This search looks for the biaxial strain in the (001) plane that brings the Debye temperature of BaS (rock salt) to 249 K within 1 K, using Quantum ESPRESSO with PBEsol. Only the following settings are available for runs: -2, -1, 0, +1 and +2 %.

Our first setting is -2 %, which gives 261 K. With the first run at the end of the range already too high, every remaining candidate lies on one side. The workflow picks -1 % and obtains 259 K. We keep going the same way, now to 0 %, since the last step did not reach the target. The result is 256 K. Drawing a straight line through the last two points puts the target near +2.3 %. We run at +2 %, the closest setting we can use, and get 249 K. This meets the target within the tolerance. The search took four runs in total.